### Screening crystals that contain aluminium for a target band gap

Task: find which of 10 crystals that contain aluminium has a band gap of 2.561 eV, within 0.100 eV. The band gap is calculated for one candidate at a time, with PBEsol in ABINIT 10.8.3. The input structures had already been relaxed using PBE. The table lists the known mean atomic mass of each candidate.

| candidate | structure | mean atomic mass (u) |
|---|---|---|
| ScAlCu2O4 | P-3m1 | 32.88 |
| AlMo4Se8 | F-43m | 80.20 |
| Al3AsP2 | Pmn2_1 | 36.30 |
| Al2GaInO6 | R3 | 33.45 |
| Al2PN | P3m1 | 24.74 |
| Al2InN3 | P3m1 | 35.13 |
| AlIn3 | Cu3Au type | 92.86 |
| YAlO3 | P3m1 | 32.78 |
| Ta5Al2C3 | R-3m | 99.47 |
| Ba2NbAlO6 | P4/mmm | 49.05 |

Guide for the choice: among crystals that contain aluminium, a higher mean atomic mass has mostly come with a smaller band gap in earlier results.

Ta5Al2C3 is calculated first and gives 0.000 eV. Too low, so we look for a lower mean atomic mass. Al2InN3 has 35.13 u. It gives 1.028 eV. Too low. We choose YAlO3, with a lower mean atomic mass of 32.78 u. It gives 2.527 eV. At 2.527 eV, YAlO3 is close enough to 2.561 eV. The search ends after three runs.